At which biaxial strain in the (0001) plane does the volume per atom of CuRh (WC type) reach 12.529 Å³, within 0.030 Å³? This is answered by calculations with PBEsol in VASP. Calculations are available only at the following settings: -2, -1, 0, +1 and +2 %.

The search starts at 0 %. The result there is 12.704 Å³. So far the value is too high. It is known that stretching a crystal usually gives it more volume. The search therefore moves to -2 %, with the result 12.382 Å³. From a linear estimate based on the last two runs, the target should be reached at roughly -1.1 %. The nearest available setting is -1 %, so the next run is made there. It gives 12.545 Å³. This is within the tolerance, so the search ends.